How the biaxial strain in the (001) plane can be chosen to give Hf2S3O (P2_1) a required band gap

Our question concerns Hf2S3O (P2_1): for which biaxial strain in the (001) plane is its band gap equal to 1.203 eV, within a tolerance of 0.005 eV? We answer it by calculation, using SIESTA 5.4.2 with PBE. In the present case, a calculation can be run at -2.4, -1.2, 0, +1.2 and +2.4 % only.

To begin with, we try 0 %, and the result is 1.255 eV. So far the result is too high. To find out which direction lowers it, we try -2.4 % and obtain 1.306 eV. The last two runs define a straight line, which crosses the target at approximately +2.4 %. At the nearest available setting, +2.4 %, we obtain 1.204 eV. The result meets the target of 1.203 eV within the tolerance, and no further runs are needed.